### Ag3PO4 (C2/c): the biaxial strain in the (010) plane at which a target density is reached

It is to be determined at which biaxial strain in the (010) plane a density of 5.971 g/cm³ ± 0.008 g/cm³ is obtained for Ag3PO4 (C2/c). PBE calculations are run in VASP for this. The runs are restricted to -2, -1, 0, +1 and +2 %.

A starting run at 0 % yields 6.009 g/cm³. It is known that stretching a crystal usually lowers its density. With the current value too high, the search was therefore moved to +1 %, which gave 5.969 g/cm³. The result lies close enough to the target, and no further runs are needed. In total, two runs were made.